# Which of the crystals of space group R3m has the wanted minimum direct gap

Among 10 crystals of space group R3m, one is sought whose minimum direct gap lies within 0.050 eV of 1.499 eV. Candidates are calculated one after the other, using r2SCAN in the unnamed plane-wave code.

For all candidates, the mean atomic mass is known in advance. It is listed here.

| candidate | mean atomic mass (u) |
|---|---|
| Zn4CdTeSe4 | 81.7 |
| Al2SbP | 51.7 |
| CaZnO2 | 34.4 |
| In2O3 | 55.5 |
| Ti2AlPt2P | 90.6 |
| Y2Al2InN5 | 41.7 |
| ZnPbTeSe | 119.8 |
| ScAlMgO4 | 22.9 |
| GaIn3P4 | 67.3 |
| Al4Sb3As | 68.5 |

Earlier results for crystals of space group R3m show that a higher mean atomic mass mostly goes with a smaller minimum direct gap. This guides the choice of candidates. The search starts with GaIn3P4. The result is 0.897 eV. Below the target. The search turns to In2O3, whose mean atomic mass is 55.5 u, a lower value. Its result is 1.515 eV. The crystal meets the target. No further candidates are needed.